We want the mean nearest-neighbour distance of SnSb2Te4 (single layer) to be 3.015 Å, within 0.001 Å. The question is which biaxial strain in its plane gives this. Calculations with LDA in GPAW 26.7.0 answer it. Only the following settings can be computed: 0, +0.75, +1.5 and +3 %.

The first run is at 0 %. It gives 3.007 Å. We have a value that is too low. It is known that stretching a crystal usually moves its atoms apart. This points to +0.75 % as the next setting. That run gives 3.015 Å. That is within the tolerance, and no further run is needed.